LiNbO3 (R-3c): the pressure required for a prescribed band gap

For LiNbO3 (R-3c), we searched for the pressure yielding a band gap of 2.715 eV within 0.009 eV, with each run calculated at the PBEsol level in VASP 6.6.1. Runs can be carried out only at 0, 4, 8 and 16 GPa, with no intermediate settings.

We began at 0 GPa, which yields 2.537 eV. With the first run placed at one end of the range of settings and its result too low, all remaining candidates lie on a single side. Among them, 8 GPa comes next, and it gives 2.665 eV. This moves toward the target without reaching it, and the next run, further on at 16 GPa, yields 2.720 eV. This agrees with the target of 2.715 eV within the tolerance, and the search therefore ends here.